We search 13 crystals that contain aluminium for one with a density of 4.1 g/cm³ (to within 0.2 g/cm³), calculating candidates one by one with PBE in SIESTA. For all candidates, the mean atomic mass is known in advance:

```json
[
  {"candidate": "Al2CuPt", "structure": "P-3m1", "mean atomic mass (u)": 78},
  {"candidate": "Y2ScAlN4", "structure": "P2/m", "mean atomic mass (u)": 38},
  {"candidate": "Al3Pd2", "structure": "P-3m1", "mean atomic mass (u)": 59},
  {"candidate": "TiAl8Ir3", "structure": "Cmmm", "mean atomic mass (u)": 70},
  {"candidate": "Al4Ni3Cu2Ir", "structure": "P3m1", "mean atomic mass (u)": 60},
  {"candidate": "Al2Pt", "structure": "P4/mmm", "mean atomic mass (u)": 83},
  {"candidate": "LiAl2Ir", "structure": "Heusler", "mean atomic mass (u)": 63},
  {"candidate": "La2AlRuO6", "structure": "P4/mmm", "mean atomic mass (u)": 50},
  {"candidate": "Sc5AlN6", "structure": "C2/m", "mean atomic mass (u)": 28},
  {"candidate": "Al2PN", "structure": "P-4m2", "mean atomic mass (u)": 25},
  {"candidate": "Li3Al2", "structure": "R-3m", "mean atomic mass (u)": 15},
  {"candidate": "Al8Ni5Cu2Rh", "structure": "Cmmm", "mean atomic mass (u)": 46},
  {"candidate": "NbAl2Ir", "structure": "P4/mmm", "mean atomic mass (u)": 85}
]
```

Among crystals that contain aluminium, a higher mean atomic mass has mostly gone with a higher density in earlier results. We use this to pick candidates.

1. The first candidate is Li3Al2, with a density of 1.5 g/cm³.
2. The value is too low, and Y2ScAlN4, having a higher mean atomic mass of 38 u, is therefore examined. It gives 5.1 g/cm³.
3. A straight line through the last two results puts the target at a mean atomic mass of about 32 u. The closest remaining candidate is Sc5AlN6 (28 u), which gives 4.2 g/cm³.

This is the crystal we were after, which completes the search.